Using GPAW at the PBEsol level, we looked for a crystal among 11 point defects in crystals that contain tin whose substitution energy is 1.919 eV, within 0.100 eV, one calculation at a time.

Previous calculations provide the change in volume per atom for every candidate, listed below.

\begin{tabular}{lrrr}
\hline
candidate & crystal structure & defect & change in volume (\%) \\
\hline
SnPb & R-3m & In-doped, cell of 32 atoms & -0.66 \\
Sn4Pb2Te3Se3 & P2/m & Au-doped, cell of 24 atoms & -2.36 \\
ScAuSn & half-Heusler & Sb-doped, cell of 24 atoms & 0.23 \\
In4SnS8 & R3m & P-doped, cell of 26 atoms & 0.18 \\
SiGe3Sn2 & P3m1 & Ga-doped, cell of 24 atoms & -1.95 \\
ZrNiSn & I-4m2 & Al-doped, −1\% biaxial strain in the (001) plane, cell of 24 atoms & -0.24 \\
Ta6SnPb & Pm-3 & In-doped, cell of 32 atoms & -0.29 \\
GeSnO4 & P-42\_1m & Bi-doped, cell of 24 atoms & 3.41 \\
GeSn & zinc blende & In-doped, cell of 32 atoms & -0.18 \\
Si3Sn & R3m & P-doped, cell of 28 atoms & -0.28 \\
Ge6SnC & P3m1 & In-doped, cell of 32 atoms & -0.19 \\
\hline
\end{tabular}

Going by earlier results for point defects in crystals that contain tin, candidates with a larger change in volume per atom should mostly have a higher substitution energy, so the choice is made on that basis. For In-doped Ge6SnC, the first candidate, the substitution energy is −0.072 eV. Below the target, hence a larger change in volume per atom: Bi-doped GeSnO4, with 3.41 %, gives 3.060 eV. Too high. A smaller change in volume per atom should help, so Sb-doped ScAuSn (0.23 %) comes next, giving 0.423 eV. No crystal was found. On the evidence gathered and the rule steering the search, the change in volume per atom ought to lie between 0.23 % and 3.41 %, and no untried candidate has a change in volume per atom in that range. The best result was Bi-doped GeSnO4's, at 3.060 eV.